### The density of NbN (WC type) as a function of biaxial strain in the (11-20) plane

At what biaxial strain in the (11-20) plane is the density of NbN (WC type) equal to 8.213 g/cm³, within 0.010 g/cm³? We settle this with PBE calculations in VASP 6.6.1. Keep in mind that the runs are limited to -0.75, 0, +0.75 and +1.5 %.

The first run, at 0 %, gives 8.123 g/cm³. We are too low at the moment. Recall that stretching a crystal usually lowers its density. Following that, we try −0.75 % next, which gives 8.211 g/cm³. This lands close enough to 8.213 g/cm³, and we stop.